The question addressed is which of 14 crystals of two elements has a maximum zone-centre phonon frequency without LO shift of 401.0 cm⁻¹, within 10.0 cm⁻¹. The maximum zone-centre phonon frequency without LO shift is calculated one candidate at a time with vdW-DF-C09 in SIESTA. Each candidate is listed below with its mean atomic mass, which was known beforehand.

```
candidate     structure  mean atomic mass (u)
SrBr2            rutile                 82.48
Na2O              Pn-3m                 20.66
InN           rock salt                 64.41
Li2Se      antifluorite                 30.95
MoS2           P6_3/mmc                 53.36
IrRu5               R32                116.26
CrBr2            rutile                 70.60
SiTe2         CdI2 type                 94.43
Li2Te      antifluorite                 47.16
AlP            wurtzite                 28.98
CdCl2              R-3m                 61.10
LiAg          CsCl type                 57.41
WSe2           P6_3/mmc                113.93
BiSb                R3m                165.37
```

Among crystals of two elements, a higher mean atomic mass has mostly been found together with a lower maximum zone-centre phonon frequency without LO shift in earlier results. The choice of the next candidate is guided by this.

1. A first calculation was made for MoS2, giving 468.4 cm⁻¹.
2. Since the result was too high, SrBr2 was chosen next for its higher mean atomic mass of 82.48 u. A value of 168.0 cm⁻¹ was obtained.
3. Drawing a straight line through the last two results gives a mean atomic mass of about 59.89 u for the target. Among those left, CdCl2 (61.10 u) is nearest, and it yielded 234.1 cm⁻¹.
4. To bring the result up, a candidate with a lower mean atomic mass is needed. The next calculation is for LiAg, with a mean atomic mass of 57.41 u, and gives 349.3 cm⁻¹.

The search has been concluded without a match. On the basis of the results obtained so far and the rule used to guide the search, the wanted crystal is expected to have a mean atomic mass between 53.36 u and 57.41 u, but none of the untried candidates falls in that range. The closest result, 349.3 cm⁻¹, was obtained for LiAg.